For ZnS (wurtzite), the share of Zn replaced by Cr is sought at which the maximum gap near the Fermi level comes to 1.4 eV, with a tolerance of 0.1 eV. Each run uses r2SCAN as implemented in the unnamed code. The available runs are restricted to the settings 0, 5.56, 12.5 and 25 %.

The initial run is made at 0 % and gives 2.8 eV. Because the initial run was made at the extreme setting and its value was too high, the search could continue in one direction only. At 12.5 % the value is 0.9 eV. The target is bracketed by the runs at 0 % and 12.5 %. The next run, at 5.56 %, gives 1.4 eV. With this result the target of 1.4 eV is met within the tolerance, and the search ends.